**Search over biaxial strain in the (0001) plane for the minimum direct gap of Te (P3_121)**

Goal: find the biaxial strain in the (0001) plane at which the minimum direct gap of Te (P3_121) reaches 0.48 eV, within 0.02 eV. Calculated with r2SCAN in the unnamed plane-wave code. The available settings are -2, -1, 0, +1 and +2 %. Nothing in between can be run.

At 0 % the value is 0.58 eV. Too high. Probe at -1 % to find the direction. It gives 0.49 eV. The result is within the tolerance. The search is finished after two runs.